# Matching a target minimum direct gap within crystals that contain silicon

We screened 10 crystals that contain silicon for a minimum direct gap of 2.96 eV, within 0.20 eV, by calculating one candidate at a time with WC in SIESTA. All calculations used structures previously relaxed with r2SCAN. The table below gives the known mean atomic mass of each candidate.

| candidate | structure | mean atomic mass (u) |
|---|---|---|
| Si5GeN8 | Cc | 23 |
| Sc4HfSi2GeO14 | Cm | 32 |
| SiGeSnO6 | P1 | 35 |
| Si5GeP8 | Cc | 33 |
| TiSi2C3 | P3m1 | 23 |
| HfGa4Si2GeO14 | Cm | 37 |
| KGaSiO4 | P6_3 | 29 |
| SiO2 | C2/c | 20 |
| Al2SiO5 | P-1 | 20 |
| HfSiSn2O8 | Cmmm | 48 |

For crystals that contain silicon, earlier results indicated that the minimum direct gap was mostly smaller when the mean atomic mass was higher. The choice of candidates followed this trend. The first candidate was KGaSiO4, with a calculated minimum direct gap of 4.14 eV. To lower the result, we selected SiGeSnO6, whose mean atomic mass of 35 u was higher, and obtained 3.09 eV. The result met the target of 2.96 eV within the tolerance, and this crystal was taken as the one sought.